This search looked for the strain along [100] under uniaxial stress that gave ScAlInN3 (Imm2) a volume per atom of 11.04 Å³, within 0.01 Å³. The volume per atom was calculated with PBE, using VASP 6.6.1. We were able to run the calculations at -1.5, -1, -0.5 and 0 % and at no other settings.

The search began at 0 %, with a result of 11.10 Å³. At this point the value was too high. From physics, stretching a crystal usually gives it more volume. Following this, -0.5 % was run next and gave 11.07 Å³. A straight line through the last two runs reached the target at about -1.00 %. The nearest available setting was -1 %, which gave 11.04 Å³. Since this lay within the tolerance, no further runs were needed, and three runs had been made in total.